I ask at which share of Te replaced by Se the lattice parameter b of BiSbTe3 (single layer) reaches 7.342 Å, within 0.020 Å, and answer this with r2SCAN calculations in VASP. Calculations were feasible at 0, 33.3, 50, 83.3 and 100 % and at no other setting.

I begin at 50 %, where I find 7.279 Å. The value so far falls short of the target. To find the right direction, I make a second run at 0 % and find 7.537 Å.

Following a straight line through the last two runs, the target should lie near 38 %. The nearest available setting, 33.3 %, gives 7.381 Å. The search ended without a match. Between the adjacent settings 33.3 % and 50 %, the result passes through 7.342 Å, but neither run falls within the tolerance. Of the two, 33.3 % comes closest with 7.381 Å. Interpolating linearly, I estimate that the target corresponds to about 40 %.

Below, the runs appear in the order of their execution.

| share replaced (%) | b (Å) |
|---|---|
| 50 | 7.279 |
| 0 | 7.537 |
| 33.3 | 7.381 |